The question is at what share of Cd replaced by Zn the lattice parameter a of MgCdTe2 (R3m) equals 8.0570 Å, give or take 0.0100 Å. Each run is a PET-OMat-S calculation in UPET 0.3.1. Keep in mind that runs are restricted to 0, 33.3, 66.7 and 100 %.

The search begins at 33.3 %, with a result of 7.9540 Å.

That is too low. One run alone does not tell which way to go, so the next is at 0 %. It gives 8.0548 Å.

That is within the tolerance, so the search stops here.